The target is a density of 5.13 g/cm³, within 0.20 g/cm³. There are 13 crystals that contain scandium to choose from. Each is calculated in turn with PET-OMat-S in UPET.

The candidates and their known mean atomic masses are listed below.

| candidate | mean atomic mass (u) |
|---|---|
| YScAl2N4 (Pm) | 30.5 |
| YSc7N8 (C2/m) | 32.2 |
| ScHfIr4 (F-43m) | 165.4 |
| YSc2AlN4 (I4/mmm) | 32.7 |
| Y2Sc2GaN5 (R3m) | 40.7 |
| Y2Sc3Al3N8 (Pmm2) | 31.6 |
| YScGaN3 (Cmmm) | 40.9 |
| Sc3V3Tl2C2 (P-4m2) | 72.0 |
| ScGaO3 (C2/m) | 32.5 |
| ScRuGe (P-62m) | 72.9 |
| CaSc2GeO6 (Fm-3m) | 29.9 |
| ScVPb2O6 (P4/mmm) | 60.6 |
| LaScAl2N4 (R-3m) | 36.7 |

We choose candidates using a trend in earlier results for crystals that contain scandium. In these, the density is mostly higher when the mean atomic mass is higher. For ScHfIr4, the first candidate, the calculated density is 16.29 g/cm³. Too high. A crystal with a lower mean atomic mass is next. LaScAl2N4 has 36.7 u and gives 5.34 g/cm³. A linear estimate from the last two results gives a mean atomic mass of about 34.2 u. The closest remaining candidate is YSc2AlN4, at 32.7 u. It gives 4.62 g/cm³. The search ends without a match. From the results so far and the search rule, the wanted crystal should have a mean atomic mass between 32.7 u and 36.7 u. No untried candidate lies in that range. The closest result was that of LaScAl2N4, at 5.34 g/cm³.